We want to find the biaxial strain in the (0001) plane at which CoNi3Si8 (R-3m) has a density of 4.92 g/cm³, allowing 0.01 g/cm³ either way. Each run is a calculation with PET-MAD-S 1.6 in UPET 0.3.1. Runs are available at -0.5, 0, +0.5 and +1 % and at no other settings.

The first run, at -0.5 %, gives 5.02 g/cm³. A value that is too high can be corrected with some basic physics: stretching a crystal usually lowers its density. So we move to +0.5 %. This gives 4.96 g/cm³. Drawing a straight line through the last two results, we expect the target near +1.17 %. We run at +1 %, the closest setting we can use, and get 4.92 g/cm³. This result is close enough to the target, so the search stops after three runs.